### Target basal-plane Drude plasma energy within crystals that contain tungsten

Among 12 crystals that contain tungsten, the search looks for a basal-plane Drude plasma energy of 4.5 eV, within 0.2 eV. Each candidate is calculated in turn with PBEsol in the unnamed plane-wave code. The volume per atom of each candidate, known from earlier calculations:

| candidate | structure | volume per atom (Å³) |
|---|---|---|
| VWSi2Ge2 | P4/mmm | 13.75 |
| PtWMo2 | P4/mmm | 15.20 |
| Hf2WCN2 | P3m1 | 11.23 |
| W4Mo | R-3m | 15.62 |
| TaAl4W | P4/mmm | 15.63 |
| TaW2CN2 | P-6m2 | 10.30 |
| TiWGe4 | P4/mmm | 15.19 |
| VWCN | P3m1 | 9.43 |
| TaWSi4 | P4/mmm | 13.85 |
| AlWC2 | P3m1 | 12.51 |
| WMoSi3Ge | P4mm | 13.69 |
| AlIr2W | P4/mmm | 14.04 |

Earlier results show a pattern for crystals that contain tungsten. Those with a larger volume per atom mostly also have a higher basal-plane Drude plasma energy, which guides the next pick.

WMoSi3Ge is run first and yields 2.4 eV. Below the target. A larger volume per atom is tried with TaAl4W (15.63 Å³), which gives 5.2 eV. On a straight line through the last two points, the target lies near a volume per atom of 15.14 Å³. TiWGe4 (15.19 Å³) is nearest and yields 4.9 eV. A linear estimate gives a volume per atom of about 14.60 Å³. The closest remaining candidate is AlIr2W, at 14.04 Å³, with 5.8 eV. AlIr2W goes the wrong way despite its volume per atom. Other factors count too, and the search continues. A smaller volume per atom is sought because the last value is too high. The candidate VWSi2Ge2 (13.75 Å³) is taken and gives 3.8 eV. The result falls short, so the search moves to a larger volume per atom: TaWSi4 (13.85 Å³) yields 4.5 eV. With this result the search is complete: this crystal meets 4.5 eV.